## Screening films that contain niobium for a given maximum atomic spin moment

The task is to find a maximum atomic spin moment of 1.599 μB, within 0.090 μB, among 12 films that contain niobium. Candidates are calculated one at a time using PBEsol in GPAW 26.7.0. Known values of the mean nearest-neighbour distance, from earlier calculations, are as follows:

| candidate | crystal structure | film | mean nearest-neighbour distance (Å) |
|---|---|---|---|
| NbCrSi4(0001) | – | 9 Å, Cr at the surface | 2.4961 |
| Nb5Mn3Fe2(010) | – | 11 Å, Fe at the surface | 2.5279 |
| NbMn(010) | Cmmm | 11.1 Å | 2.5346 |
| NbMnP(010) | Pnma | 7.1 Å | 2.3711 |
| NbWMo3C5(010) | – | 14 Å, Nb at the surface | 2.1507 |
| NbFe2(10-10) | P6_3/mmc | 8.1 Å | 2.4407 |
| NbV3C2(10-10) | – | 10 Å, Nb at the surface | 2.0100 |
| Nb5Mn3Cr2(010) | – | 11 Å, Cr at the surface | 2.5212 |
| Nb4V2C3(10-10) | – | 8 Å, V at the surface | 2.0984 |
| NbFeCoSi(110) | F-43m | 4.1 Å | 2.3592 |
| NbCrC2(001) | – | 9 Å, Cr at the surface | 2.0428 |
| TiNbO4(100) | I-4m2 | 3.9 Å | 1.8628 |

Earlier results for films that contain niobium show that those with a larger mean nearest-neighbour distance mostly have a larger maximum atomic spin moment. This guides the choice of candidates. Starting with Nb4V2C3(10-10), we obtain 1.075 μB. Too low. The next choice is NbFeCoSi(110), whose mean nearest-neighbour distance of 2.3592 Å is larger, and its result is 0.000 μB. Against the rule of thumb, NbFeCoSi(110) took the value further from the target. The mean nearest-neighbour distance alone does not decide the outcome, and we go on. Since the value is below the target, we turn to NbMn(010), with a larger mean nearest-neighbour distance of 2.5346 Å. It returns 1.551 μB. That meets the target of 1.599 μB within the tolerance. The search ends here, after three runs.